## Picking a candidate from crystals of space group R3m that contain nitrogen with a given mean nearest-neighbour distance

The question is which of 9 crystals of space group R3m that contain nitrogen has a mean nearest-neighbour distance of 2.4207 Å, within 0.0300 Å. The mean nearest-neighbour distance is calculated with GFN1-xTB in tblite 0.8.0, one candidate at a time.

For each candidate the mean atomic mass is already available:

\begin{tabular}{lr}
\hline
candidate & mean atomic mass (u) \\
\hline
B8AsP3N4 & 19.40 \\
Si4GePbN8 & 36.02 \\
Al5As2P2N & 36.07 \\
AlGa7As6N2 & 62.04 \\
Al2In3P4N & 53.63 \\
TiN & 30.94 \\
GaB4P2N3 & 21.69 \\
GaIn3As3N & 81.62 \\
Al4Ga3As6N & 55.76 \\
\hline
\end{tabular}

A rule of thumb from earlier work on crystals of space group R3m that contain nitrogen: where the mean atomic mass is higher, the mean nearest-neighbour distance is mostly larger. This guides the choice here.

First up is GaB4P2N3, with a mean nearest-neighbour distance of 1.6807 Å.

To bring the value up, the next candidate needs a higher mean atomic mass. That is GaIn3As3N, with 81.62 u, which gives 2.4325 Å.

So this crystal is the one, found after two runs.